Our task is to find the strain along [100] under uniaxial stress that brings the band gap of Pt2Sn2SeS7 (Cm) to 1.11 eV, within 0.01 eV. Each trial is a calculation with optB88-vdW, run in SIESTA. These results rest on structures relaxed with r2SCAN+D3(BJ), which is another method than the one used here. The choice is restricted. Runs are possible at -3, -1.5, 0, +1.5 and +3 %, and not at values in between.

A first calculation at 0 % gives 1.01 eV. The result is too low, but one point alone does not show the direction. A second run at +3 % gives 1.12 eV. This meets the target of 1.11 eV within the tolerance. The search took two runs. The runs can also be interpolated. This gives about +2.73 % as the setting for exactly 1.11 eV.